This section describes a search among 10 crystals that contain tungsten for a Fermi velocity of 4.884 ×10⁵ m/s, within a tolerance of 0.200 ×10⁵ m/s. Each candidate was calculated in turn with PBE as implemented in GPAW 26.7.0. Before these calculations, the structures were relaxed with a different method, PBEsol.

Before the search, the mean atomic mass of each candidate was already available. It is listed below.

| candidate | mean atomic mass (u) |
|---|---|
| WN (wurtzite) | 98.9 |
| TiRu2W (P4/mmm) | 108.5 |
| VWN2 (Pmm2) | 65.7 |
| WN (WC type) | 98.9 |
| TiW2 (CdI2 type) | 138.5 |
| HfWN2 (P-6m2) | 97.6 |
| ZrWC2 (P-6m2) | 74.8 |
| HfWN2 (P3m1) | 97.6 |
| WMo2 (CdI2 type) | 125.2 |
| VWC2 (Pmm2) | 64.7 |

For crystals that contain tungsten, earlier results indicate that the Fermi velocity is mostly higher where the mean atomic mass is higher. The choice of candidates follows this trend. Starting with ZrWC2, we obtain a Fermi velocity of 3.067 ×10⁵ m/s. Too low a value calls for a higher mean atomic mass. The next candidate is WN (wurtzite), at 98.9 u, and it gives 3.985 ×10⁵ m/s. Fitting a straight line to the last two results gives a mean atomic mass of about 122.5 u for the target. The next candidate is WMo2 (125.2 u), the nearest one remaining, which gives 7.548 ×10⁵ m/s. From the last two results, a straight line suggests a mean atomic mass of about 105.5 u. The nearest candidate still available is TiRu2W, with 108.5 u, and its result is 4.440 ×10⁵ m/s. The search did not yield a suitable crystal for the target of 4.884 ×10⁵ m/s. Based on the values obtained and the rule used to choose candidates, such a crystal should have a mean atomic mass between 108.5 u and 125.2 u. There is no untried candidate in this range. The nearest value was that of TiRu2W, 4.440 ×10⁵ m/s.